This protocol describes a search for the strain along [001] under uniaxial stress at which the density of ScInN2 (C2/m) equals 6.484 g/cm³ within 0.006 g/cm³. All runs use PET-MAD-S 1.6 in UPET. The runs can only be carried out at the following settings: -1.2, 0, +1.2 and +2.4 %.

We begin with 0 %, which yields 6.529 g/cm³.

Known from physics: stretching a crystal usually lowers its density. With the current value too high, the search moves to +1.2 % and obtains 6.488 g/cm³. This lies within the tolerance around the target of 6.484 g/cm³, so the search ends after two runs.